**Determination of the biaxial strain in the (001) plane at which ScAlCu2O4 (C2/m) attains a prescribed minimum direct gap**

Calculations with PBEsol, performed with SIESTA, are used to establish at which biaxial strain in the (001) plane the minimum direct gap of ScAlCu2O4 (C2/m) comes to 1.96 eV within 0.01 eV. The settings open to calculation are restricted to 0, +0.5, +1 and +1.5 %.

A first calculation is made at 0 %, giving 2.07 eV. A value that is too high was obtained in the first run, which used the end point of the range of settings. The remaining settings all lie on one side of it, and +1 % is taken next. It gives 2.00 eV. From a straight line through the two most recent results, the target is expected at about +1.57 %. At +1.5 %, the closest setting available, 1.96 eV is obtained. This value lies within the tolerance of the target, so the search is concluded after three runs.